Finding the thickness of a film with (11-20) faces at which CdSiCS (P3m1) reaches a target surface energy

The surface energy of CdSiCS (P3m1) is to be brought to 0.582 J/m², within 0.020 J/m², by choosing the thickness of a film with (11-20) faces. The calculations use GPAW with PBEsol. Calculations can be done at 5, 6.7, 8.3 and 10 Å and at no other setting.

The first run, at 10 Å, gives 0.448 J/m². A value that is too low at the outermost setting leaves a single direction open. The search therefore continues with 6.7 Å and obtains 0.593 J/m². With this value the target of 0.582 J/m² is met, and no further run is needed.